# Choice of biaxial strain in the (001) plane to reach a specified volume per atom for NbP (I4_1md)

The question addressed here is which biaxial strain in the (001) plane gives NbP (I4_1md) a volume per atom of 15.39 Å³, to within 0.02 Å³. Runs are carried out with PBEsol in VASP 6.6.1. Calculations can be run only at the following settings: -3, -2, -1 and 0 %.

The first run, at 0 %, gives 15.54 Å³. The value so far is too high. Since stretching a crystal usually gives it more volume, the next setting lies on the side this indicates, and -2 % gives 15.24 Å³. Fitting a straight line to the last two results puts the target at roughly -1.0 %. The closest setting that can be used is -1 %, and it gives 15.38 Å³. The result is within tolerance, which concludes the search.